The aim was to find the biaxial strain in the (001) plane at which Be2Cd3Se4S (I-4m2) has a density of 5.003 g/cm³, to within 0.010 g/cm³, using r2SCAN calculations in VASP. Calculations are available only at -3, -1.5, 0, +1.5 and +3 %, so the answer is limited to these settings.

At 0 %, the starting point, the result is 5.066 g/cm³. Given that stretching a crystal usually lowers its density, a value that is too high points toward +3 %, and the run there gave 4.939 g/cm³.

By a linear estimate from the last two results the target lies near +1.5 %, so the next run was at +1.5 %, the closest available, giving 5.000 g/cm³. The target, 5.003 g/cm³, is thus reached within the tolerance after three runs, and the search ends.